**Degree of spin polarisation near the Fermi level of crystals that contain vanadium: search for a target value**

Which of 8 crystals that contain vanadium has a degree of spin polarisation near the Fermi level of 85 % within 1 %? Candidates are calculated one after the other with LDA in Quantum ESPRESSO 7.5. The calculations were performed on structures previously relaxed with r2SCAN. Candidates and their known mean atomic masses:

| candidate | structure | mean atomic mass (u) |
|---|---|---|
| ZrVN2 | P4/mmm | 42.5 |
| Sr2VO4 | I4/mmm | 41.5 |
| BaSrHfVO6 | F-43m | 55.0 |
| V3MoO6 | R3 | 34.5 |
| VPb2O4 | I4/mmm | 75.6 |
| VO2 | rutile | 27.6 |
| Ca2VO4 | I4/mmm | 27.9 |
| BaSrZrVO6 | F-43m | 46.3 |

Earlier results for crystals that contain vanadium show that those with a higher mean atomic mass mostly have a higher degree of spin polarisation near the Fermi level. This guides the choice of candidates.

First run: Ca2VO4, with a degree of spin polarisation near the Fermi level of 72 %.

The result falls short of the target. The next candidate has a higher mean atomic mass: Sr2VO4 (41.5 u), which gives 78 %.

The linear estimate is a mean atomic mass of about 57.4 u. Among the candidates not yet calculated, BaSrHfVO6 is closest with 55.0 u. It gives 83 %.

Below target. Next is VPb2O4, with a higher mean atomic mass (75.6 u). Result: 85 %.

The crystal therefore matches the target, and no further candidates are needed.